### Search of crystals of space group Imma for a set value of formation energy

Calculations with LDA in Quantum ESPRESSO are used to find, among 9 crystals of space group Imma, one whose formation energy is -2.283 eV/atom within 0.090 eV/atom. Candidates are taken one at a time. For every candidate, the mean atomic mass is known in advance:

| candidate | mean atomic mass (u) |
|---|---|
| PdPt | 150.8 |
| MgCdPbO4 | 58.3 |
| LiNbFeO4 | 31.4 |
| HgPtPb | 201.0 |
| RbVMnO6 | 31.9 |
| CdPtPb | 171.6 |
| LiNbMnO4 | 31.3 |
| WMoO6 | 47.0 |
| LiNbCrO4 | 30.8 |

Among crystals of space group Imma, a higher mean atomic mass has mostly gone with a higher formation energy in earlier results, and the choice of candidates is guided by this. The first calculation, for LiNbCrO4, yields -2.515 eV/atom. That falls short, so the next candidate is WMoO6, with a higher mean atomic mass of 47.0 u. The calculation gives -2.341 eV/atom. This is the crystal sought, as its value is close enough to -2.283 eV/atom.